### Tuning the uniaxial stress of NaZnP2HO7 (P-1) by strain along [100] under uniaxial stress

The question is at which strain along [100] under uniaxial stress the uniaxial stress of NaZnP2HO7 (P-1) equals -0.843 GPa, to within 0.200 GPa. It is answered by PBE calculations carried out in GPAW 26.7.0. Runs are available only at the following settings: -3, -1.5, +1.5 and +3 %.

The initial calculation at +1.5 % yields 0.806 GPa.

The current result is too high. It is known that more stretching needs more tensile stress. Accordingly, -1.5 % is chosen next. Result: -0.982 GPa.

The result agrees with the target of -0.843 GPa within the tolerance. The search is complete after two runs.